Our goal here is a density of 3.98 g/cm³ for ZnS (P6_3mc), within 0.01 g/cm³. We vary the biaxial strain in the (0001) plane and calculate each setting with Stillinger-Weber in LAMMPS. The settings we can actually compute are 0, +1, +2 and +3 %, and that is the full list.

Our first try is at 0 %, and it comes out at 4.10 g/cm³.
Right now we are too high. Here the physics helps: stretching a crystal usually lowers its density. That points us to +1 %, which gives 4.06 g/cm³.
The linear estimate from the last two runs puts the target at about +3.0 %. So we go to +3 %, the nearest setting we have, which gives 3.99 g/cm³.
This one lands close enough to 3.98 g/cm³, inside the tolerance, and the search ends.